**Which of the crystals of three elements has the wanted effective electron mass**

Which of these 11 crystals of three elements comes to an effective electron mass of 1.37 mₑ, within 0.02 mₑ? Each is calculated in turn with PBEsol using VASP. The candidates and their band gaps, as found in earlier calculations, are these:

| candidate | structure | band gap (eV) |
|---|---|---|
| La3LuO6 | Cm | 3.845 |
| CsSbI4 | Cmmm | 1.445 |
| BaHgF4 | R-3m | 2.219 |
| ZnGeN2 | I-42d | 1.601 |
| Sn2AsP | R3m | 0.378 |
| KIO4 | I4_1/a | 2.319 |
| Cu2HgI4 | I-42m | 0.596 |
| K3SbCl6 | Fm-3m | 3.262 |
| Ca4OF6 | P4_2/nmc | 4.840 |
| Mg3Te2S | I-4m2 | 2.018 |
| CsGeBr3 | R3m | 0.443 |

Earlier results for crystals of three elements show that those with a larger band gap mostly have a larger effective electron mass. This guides the choice among the candidates.

The calculation for CsGeBr3, the first candidate, gives 0.11 mₑ.

The last value is too low. A larger band gap points to La3LuO6, at 3.845 eV, which gives 1.37 mₑ.

La3LuO6 meets the target with 1.37 mₑ, after two runs.